Matching a set value of mean nearest-neighbour distance in a screen of crystals that contain molybdenum

The question addressed was which of 11 crystals that contain molybdenum attains a mean nearest-neighbour distance of 2.6871 Å, within 0.0100 Å. The mean nearest-neighbour distance was calculated successively for single candidates, using LDA with GPAW 26.7.0. For all candidates, the mean atomic mass was known beforehand. The values are given below.

| candidate | structure | mean atomic mass (u) |
|---|---|---|
| WMoSi3Ge | P4mm | 73 |
| MoS2 | R3m | 53 |
| AgMo3 | Cu3Au type | 99 |
| TaAgIrMo | Pmm2 | 144 |
| W2Mo | I4/mmm | 155 |
| MoB | WC type | 53 |
| WMoS4 | Pm | 68 |
| Ti2AlMo | Heusler | 55 |
| AlMo | WC type | 61 |
| RuMo | WC type | 99 |
| ZrTiMo2Si4 | Pmm2 | 55 |

Among crystals that contain molybdenum, a higher mean atomic mass has mostly been found together with a larger mean nearest-neighbour distance in earlier results. The choice of the next candidate is guided by this.

1. The first candidate was MoB, for which a mean nearest-neighbour distance of 2.2422 Å was obtained.
2. A result below the target was obtained, so W2Mo was selected, having a higher mean atomic mass of 155 u. The calculation gave 2.7047 Å.
3. Drawing a straight line through the previous two results pointed to a mean atomic mass of about 151 u. Among those left, TaAgIrMo (144 u) was closest. Its result was 2.7470 Å.
4. Against expectation, the value for TaAgIrMo lies further from the target. Evidently the mean atomic mass does not determine the outcome alone. The search was continued. Since the last result was too high, a candidate with a lower mean atomic mass was taken. For RuMo (99 u), 2.6873 Å was obtained.

This crystal is therefore the one that was sought, and the search is ended.